Calculations with PBE in GPAW were used to find at which shear strain between [11-20] and [0001] the mean nearest-neighbour distance of ScTaN2 (P6_3/mmc) came to 2.205 Å, within 0.001 Å. Runs were possible only at 0, +0.75, +1.5 and +2.25 %.

The starting point was 0 %, where the value came out as 2.212 Å. Starting from an extreme setting gave a value that was too high. With every remaining setting on one side, +1.5 % was tried next, and the result was 2.198 Å. The straight line through the two latest points met the target at about +0.75 %. At +0.75 %, the nearest available setting, the result was 2.205 Å. That value was close enough to 2.205 Å, and the search stopped there, having taken three runs.